Finding the biaxial strain in the (010) plane that sets the band gap of Si3SnO8 (Immm)

The target is a band gap of 3.877 eV for Si3SnO8 (Immm), with a tolerance of 0.070 eV. The biaxial strain in the (010) plane is varied, and each setting is calculated with PBEsol in VASP. Only the values -3, -1.5, 0, +1.5 and +3 % can be sampled in the calculations.

The starting point is -3 %. It gives 4.223 eV.

Run one used the outermost setting, and the value came out too high. The remaining settings are all on one side. The search moved to -1.5 %. This run gave 3.891 eV. This is within the tolerance of the target. The search ends here.